Calculations with r2SCAN in the unnamed code are used to determine the pressure at which the density of Ba2LaRuO6 (P-1) equals 7.14 g/cm³, within 0.03 g/cm³. It is assumed that runs are possible at 0, 4, 8 and 16 GPa and at no other settings.

A starting value of 6.46 g/cm³ is obtained at 0 GPa.

It is known that pressure raises the density. With the current value too low, the setting is therefore moved to 8 GPa, and 6.82 g/cm³ is obtained.

A straight line through the last two runs reaches the target at about 15.1 GPa. The nearest available setting is 16 GPa, which gives 7.14 g/cm³.

Since this lies within the tolerance, no further run is needed.